# Tuning the volume per atom of Al2O3 (C2/m) by share of Al replaced by Ga

The volume per atom of Al2O3 (C2/m) is to reach 9.827 Å³, within 0.050 Å³, by choice of the share of Al replaced by Ga. Runs use MACE-MPA-0+D3(BJ) in MACE 0.3.16. Runs are possible only at the following settings: 0, 25, 50, 75 and 100 %.

First run at 100 %: 10.721 Å³. The result of the first run, made at an end of the range, is too high. Only settings on one side are left, and 75 % comes next, giving 10.339 Å³. Taking the last two runs as a straight line, the target falls at about 41 %. The closest setting available, 50 %, yields 9.964 Å³. Not far enough yet. A run further on, at 25 %, yields 9.723 Å³. The search ends without a match. The results for 25 % and 50 %, which are neighbours, bracket 9.827 Å³, yet both fall outside the tolerance. The closest is 25 % at 9.723 Å³, and linear interpolation puts the target near 36 %.

The table below gives every run in order of execution.

| share replaced (%) | volume per atom (Å³) |
|---|---|
| 100 | 10.721 |
| 75 | 10.339 |
| 50 | 9.964 |
| 25 | 9.723 |